**Search of films that contain tin for a target surface energy**

This memo records a search among 9 films that contain tin for a surface energy of 0.625 J/m² within 0.020 J/m², calculating one candidate at a time with PBE+D3(BJ) in CP2K. Candidate mean nearest-neighbour distances from earlier calculations are tabulated below.

| candidate | crystal structure | film | mean nearest-neighbour distance (Å) |
|---|---|---|---|
| Mg2Sn(111) | antifluorite | 3.9 Å | 2.860 |
| Sn4As3(10-11) | R-3m | 7.0 Å | 2.775 |
| CuSn4(010) | Ccce | 12.1 Å | 2.756 |
| GeSnPbC(11-20) | R3m | 4.1 Å | 2.293 |
| BaSn3(0001) | P6_3/mmc | 8.1 Å | 3.249 |
| SnO2(10-10) | P3_121 | 7.6 Å | 1.998 |
| GeSnO4(001) | P-42_1m | 12.2 Å | 1.957 |
| CdSnS2(110) | P4/mmm | 8.4 Å | 2.723 |
| CuSn(10-10) | NiAs type | 7.1 Å | 2.579 |

Among films that contain tin, mean nearest-neighbour distance and surface energy mostly move in opposite directions in earlier results: a larger mean nearest-neighbour distance goes with a lower surface energy. The search uses this.

Mg2Sn(111) is calculated first. Its surface energy is 0.700 J/m². To bring the value down, a crystal with a larger mean nearest-neighbour distance is taken: BaSn3(0001), at 3.249 Å. Its result is 0.638 J/m². The target of 0.625 J/m² is met by this crystal, and the search stops here.